**Cs2AgBiCl6 (Fm-3m): steering its band gap with the pressure**

Calculations with PBEsol in GPAW are used to find the pressure at which the band gap of Cs2AgBiCl6 (Fm-3m) comes to 1.456 eV, within 0.009 eV. The available runs cover 0, 1, 2 and 4 GPa and nothing in between.

Starting from 0 GPa, the calculation gives 1.550 eV. The search began at one boundary of the settings, where the value proved too high. Moving to the only side left, it tries 1 GPa and finds 1.498 eV.

A straight line through the last two runs reaches the target at about 1.8 GPa. The nearest available setting is 2 GPa, which gives 1.454 eV. This result falls inside the tolerance, and the search stops here.